# Biaxial strain in the (001) plane as a control parameter for the strain normal to the plane of Al3SbAs2 (Imm2)

At which biaxial strain in the (001) plane does the strain normal to the plane of Al3SbAs2 (Imm2) reach 1.10 %, within 0.20 %? This section answers the question with PBEsol calculations in VASP 6.6.1. Calculations are available only at -2, -1, +1 and +2 %.

The initial run is made at +2 % and gives -2.09 %. It is known that a crystal that is stretched in a plane usually gets thinner across it. Given a result that is too low, the search continued with -1 %, which gave 1.01 %. With this result inside the tolerance, the search is complete.